## Finding the strain along [001] under uniaxial stress for a target density in NiWPb2O6 (Fm-3m)

The goal is a density of 9.94 g/cm³ for NiWPb2O6 (Fm-3m), within 0.01 g/cm³. The setting varied is the strain along [001] under uniaxial stress. Calculations use r2SCAN in VASP 6.6.1. Runs are possible only at the following settings: -2, -1, 0, +1 and +2 %.

A first calculation is made at -2 %. It returns 10.03 g/cm³. The value so far is too high. Since stretching a crystal usually lowers its density, the next setting is taken from the side this points to. That setting is -1 %. It gives 10.00 g/cm³. The last two results define a straight line. This line meets the target at about +1.0 %. The next run uses the nearest setting, +1 %, and gives 9.93 g/cm³. The target of 9.94 g/cm³ is reached within the tolerance. The search stops after three runs.